The question is which of 9 crystals that contain magnesium has a Debye temperature of 542 K, within 20 K. I calculate the Debye temperature with SevenNet-l3i5 in SevenNet 0.13.0, one candidate at a time. The mean atomic mass is already known for every candidate and is listed below.

```
candidate,structure,mean atomic mass (u)
Mg2ZnCdO4,P4/mmm,36.30
MgZn2Si2GeP6,Cm,39.14
NaMgF3,cubic perovskite,20.86
MgZn2Cd3Te6,P31m,104.82
MgZn3Cd2O6,R3,45.10
MgAlGaO4,Imma,26.43
Mg2ZnCdO4,R3m,36.30
Mg14SiPb,Amm2,35.97
Mg2Sc3AlO8,R-3m,24.18
```

Earlier results for crystals that contain magnesium show that those with a higher mean atomic mass mostly have a lower Debye temperature. This relation guides the choice among the candidates.

1. I began with Mg2ZnCdO4 (R3m). Its Debye temperature comes out as 517 K.
2. The value lies below the target, which points to a lower mean atomic mass. The next candidate is Mg14SiPb, with 35.97 u, and it yields 221 K.
3. This is against the rule of thumb: Mg14SiPb lies further from the target than before. Other factors besides mean atomic mass play a part, so I keep searching. Since the result is below the target, I picked a crystal with a lower mean atomic mass: NaMgF3, at 20.86 u. It gives 548 K.

The result meets the target value 542 K, so this is the crystal I was looking for.